The target is a formation energy of -1.29 eV/atom, within 0.08 eV/atom. The candidates are 11 crystals that contain vanadium. Each run uses PBEsol in Quantum ESPRESSO 7.5 on one candidate.

The following table gives the mean nearest-neighbour distance of each candidate. The values come from earlier calculations.

```
candidate	structure	mean nearest-neighbour distance (Å)
VRuSi	half-Heusler	2.4489
VGaO3	R-3	1.9301
Ta3NbV2N6	P321	2.0460
V2W	cubic Laves	2.5866
TiV2W	Heusler	2.6491
V3Cu2TeS6	P-62m	2.3042
V4Ru4N	Imm2	2.1141
YVS4	I4_1/amd	2.2334
TaNb2VSe10	Pm	2.3950
Ti2VSi4Ge2	C222	2.5443
K2NbVO6	Fm-3m	2.0697
```

The choice of candidates is guided by earlier results. For crystals that contain vanadium, those with a larger mean nearest-neighbour distance mostly have a higher formation energy. A first calculation for Ti2VSi4Ge2 yields a formation energy of -0.55 eV/atom. The value is above the target. The next candidate should have a smaller mean nearest-neighbour distance. V3Cu2TeS6 has 2.3042 Å, and it gives -0.78 eV/atom. Too high a value calls for a smaller mean nearest-neighbour distance. The next candidate is V4Ru4N, at 2.1141 Å. The result is -0.19 eV/atom. The value for V4Ru4N moved away from the target. This shows that the mean nearest-neighbour distance is only part of the picture. The search proceeds. We need to come down, so we try a smaller mean nearest-neighbour distance: VGaO3 at 1.9301 Å, which gives -2.09 eV/atom. A linear estimate from the last two results gives a mean nearest-neighbour distance of about 2.0076 Å. The closest remaining candidate is Ta3NbV2N6, with 2.0460 Å. Its result is -1.29 eV/atom. The result matches the target of -1.29 eV/atom within the tolerance. The search ends with this crystal.